# Finding the share of Ga replaced by Al that gives Ga4SbAs2P (Cm) the wanted lattice parameter b

I looked for the share of Ga replaced by Al that brings the lattice parameter b of Ga4SbAs2P (Cm) to 4.062 Å, within 0.001 Å, using PBEsol in the unnamed code. Runs are limited to 0, 25, 50, 75 and 100 %, and no other settings are available.

Starting at 50 %, the result is 4.053 Å.

The value is below the target, but a single run doesn't show the direction. A second run at 75 % gives 4.055 Å.

Still not there, though the change went the right way. The next run, at 100 %, gives 4.062 Å.

That sits within the tolerance of the target, so no further runs are needed. Total: three runs.